Searching over the pressure for a wanted lattice parameter b of B6AsN5 (Cm)

We look for the pressure at which B6AsN5 (Cm) has a lattice parameter b of 2.609 Å. A result within 0.002 Å of this counts as a match. All runs use PET-MAD-S 1.6 in UPET 0.3.1. To answer this, we work with a short list of settings: 0, 4, 8 and 12 GPa. No other settings can be used for the runs.

As a starting point we choose 0 GPa, and the calculation gives 2.624 Å.
Let us use what we know from physics. The current value is too high, and pressure usually shortens the lattice parameters. That points us toward 4 GPa, and the calculation gives 2.613 Å.
The value moved toward the target without reaching it. The next run goes further, to 12 GPa, and gives 2.593 Å.
The target lies between the results at 4 GPa and 12 GPa, so the next run is at 8 GPa, which lies between them. It gives 2.603 Å.
The search stops here with no match. A straight line between the results for 4 GPa and 8 GPa reaches 2.609 Å at about 5.6 GPa, but those two neighbouring settings are the nearest we can use, and neither result is within the tolerance. The closer one is 4 GPa, at 2.613 Å.

It helps to see all the runs side by side, so they are summarized below in the order in which they were done.

| pressure (GPa) | b (Å) |
|---|---|
| 0 | 2.624 |
| 4 | 2.613 |
| 12 | 2.593 |
| 8 | 2.603 |